Adjusting share of In replaced by Ga to reach a target lattice parameter b for InN (wurtzite)

Question: at which share of In replaced by Ga does the lattice parameter b of InN (wurtzite) reach 5.6954 Å, within 0.0300 Å? Answered with PBEsol calculations in VASP. Runs are limited to 0, 25, 50, 75 and 100 %.

Run 1 at 0 % yields 6.1285 Å. With the first run at one end of the range and its value too high, there is only one direction left to search. 25 % comes next and yields 5.9799 Å. On a straight line through the last two runs, the target falls at about 73 %. The run at 75 %, closest to that, gives 5.6746 Å. That is near enough to 5.6954 Å, so the search ends after three runs.